## Finding the share of Hf replaced by Zr that gives HfO2 (P2_1/c) a chosen lattice parameter b

Here the lattice parameter b of HfO2 (P2_1/c) should come out at 5.203 Å, within 0.001 Å. The unknown is the share of Hf replaced by Zr. We search for it with PBEsol runs in the unnamed code. Runs are only possible at 0, 25, 50 and 75 %.

At 0 %, the starting point, the value is 5.177 Å.

The first setting was the outermost one available. Its value was too low. So the remaining choices all lie on one side. We try 50 % next and obtain 5.194 Å.

A straight line through the last two runs reaches the target at about 76 %. The nearest setting available is 75 %. It gives 5.203 Å.

That lies within the tolerance. The search is complete after three runs.